### Search over biaxial strain in the (0001) plane for a target mean nearest-neighbour distance in NbMoN2 (P-3m1)

This section follows a search for the biaxial strain in the (0001) plane that brings the mean nearest-neighbour distance of NbMoN2 (P-3m1) to 2.211 Å, with a tolerance of 0.001 Å, based on PET-OMat-S runs in UPET 0.3.1. Runs are available at -0.8, 0, +0.8 and +1.6 % and at no other settings, which means the setting in question can only be one of these.

Starting at 0 %, the calculation gives 2.199 Å.

It is known that stretching a crystal usually moves its atoms apart. With the current value too low, this pointed the search toward +0.8 %, and the run there gave 2.205 Å.

Drawing a straight line through the two most recent points puts the target at roughly +1.60 %, and the run at +1.6 %, the nearest available setting, yields 2.211 Å.

The result is within the tolerance of the target, which concludes the search.